**Finding the pressure that gives Ba2MgI2Cl4 (I4/mmm) a target lattice parameter a**

For Ba2MgI2Cl4 (I4/mmm) we ask which pressure gives a lattice parameter a of 7.7012 Å within 0.0100 Å. The answer comes from a series of PBEsol calculations carried out in VASP. Keep in mind that runs are possible only at 0, 0.5, 1, 1.5 and 2 GPa.

At 0 GPa, the starting point, the result is 7.9372 Å. At this point the value is too high. Recall that pressure usually shortens the lattice parameters. Following this, we move to 0.5 GPa, which gives 7.8600 Å. A straight line through the last two runs reaches the target at about 1.53 GPa. The nearest setting available is 1.5 GPa, and it gives 7.7318 Å. That step helped but did not reach the target, so we continue to 2 GPa and get 7.6779 Å. Here the search ends without a match. The results for 1.5 GPa and 2 GPa lie on either side of 7.7012 Å, and both are outside the tolerance. The better of the two is 2 GPa, at 7.6779 Å. Linear interpolation puts the target at about 1.78 GPa.